# Finding the pressure that sets the lattice parameter c of GeSnTeS (P4/mmm)

At what pressure does the lattice parameter c of GeSnTeS (P4/mmm) reach 6.084 Å, to within 0.006 Å? We answer this with calculations using PBE in ABINIT. The settings at which a run can be made are 0, 1, 2 and 3 GPa, and none besides.

Starting at 3 GPa, the result is 5.964 Å. Our value is too low at this stage. Since pressure usually shortens the lattice parameters, the next setting to try is 1 GPa, and it gives 6.040 Å. A linear estimate from the last two runs puts the target at roughly -0.2 GPa. The nearest setting we can use is 0 GPa, and there the result is 6.083 Å. The value is now close enough to 6.084 Å, and no further runs are needed.

For reference, the following table gathers every run made in this exercise, in the order performed.

```
pressure (GPa),c (Å)
3,5.964
1,6.040
0,6.083
```